### Working out the share of P replaced by As needed for a given lattice parameter a in AlIn5P6 (Pmm2)

We used GPAW 26.7.0 with r2SCAN to work out which share of P replaced by As gave AlIn5P6 (Pmm2) a lattice parameter a of 4.26 Å, allowing 0.01 Å either way. Only the settings 0, 33.3, 66.7, 83.3 and 100 % are admissible for the calculations.

We opened with a run at 33.3 %. It returned 4.17 Å. That was too low, and from one run we could not tell which way to move, so we ran a second one at 83.3 %. It gave 4.23 Å. The direction was right, but we had not gone far enough. We continued to 100 %, which came out at 4.26 Å. That fell inside the tolerance, and we were done after three runs.